A target band gap among crystals that contain fluorine

The task is to find, among 14 crystals that contain fluorine, a crystal with a band gap of 3.098 eV, to within 0.300 eV. Each candidate is calculated separately with PW91 in FLEUR MaX-R8.1. The crystal structures were relaxed with PBEsol before these calculations.

The mean atomic mass needs no new calculation. Its values for all candidates are:

```
candidate          mean atomic mass (u)
NaLi2F3 (Immm)                    15.64
SrCaF4 (P4/mmm)                   33.95
PbF2 (fluorite)                   81.73
Cu2PF (R-3m)                      44.27
CoF2 (rutile)                     32.31
Na3In2F5 (I4/mmm)                 39.36
Sr3CaF8 (Pm-3m)                   37.91
K2GeF6 (P-3m1)                    29.42
Ag2F (CdI2 type)                  78.25
Cs2TiF6 (P-3m1)                   47.52
BiF3 (ReO3 type)                  66.49
Na2LiF3 (Immm)                    18.32
SrF2 (fluorite)                   41.87
ScF3 (ReO3 type)                  25.49
```

For crystals that contain fluorine, earlier results link a higher mean atomic mass to a smaller band gap in most cases. The choice of candidates follows this rule.

For Cs2TiF6, the first candidate, the calculation gives 5.062 eV. This is too high, so the next candidate has a higher mean atomic mass: BiF3, with 66.49 u. It gives 3.098 eV. The result matches the target of 3.098 eV, so this is the crystal sought. The search ends after two runs.